We look for the biaxial strain in the (110) plane at which Al2NiRu (P4/mmm) has a strain normal to the plane of 1.2 %, within 0.1 %, using PBEsol in VASP 6.6.1. The set of possible settings is limited to -2, -1, +1 and +2 %.

The search begins with a run at +2 %, which gives −1.2 %. The current result is too low. We know that a crystal that is stretched in a plane usually gets thinner across it, so we move to −1 %, and the value there is 0.6 %.

A linear estimate from the last two runs puts the target near −2.0 %. We run at −2 %, the closest setting available, and get 1.2 %. This meets the target of 1.2 % within the tolerance, so no further runs are needed. In total the search took three runs.